This section describes a search for the biaxial strain in the (100) plane at which the calculated density of Ba2Zn3As2O2 (I4/mmm) equals 6.3 g/cm³ within 0.1 g/cm³. All runs used PBEsol+D3 as implemented in SIESTA. Runs are available at -3, -1.5, 0, +1.5 and +3 % and at no other settings.

We began at 0 %, which yields 6.6 g/cm³. Given that stretching a crystal usually lowers its density, and that the value found so far is too high, the search continues at +3 %. The result there is 6.3 g/cm³. As this falls within the tolerance, the search stops, having taken two runs in total.